Thickness of a film with (100) faces as a handle on the mean nearest-neighbour distance of KMnP (P4/nmm)

The task is to find the thickness of a film with (100) faces that brings the mean nearest-neighbour distance of KMnP (P4/nmm) to 2.586 Å, within 0.001 Å, using PBE in GPAW 26.7.0. The runs available to us cover 3.8, 5.7, 7.6 and 9.5 Å, and nothing in between.

Starting with 3.8 Å, the result is 2.549 Å. Because the first run used an extreme setting and undershot, every remaining candidate lies on the same side. Next up is 5.7 Å, and it comes out at 2.586 Å. So we are within the tolerance of the target and can stop here.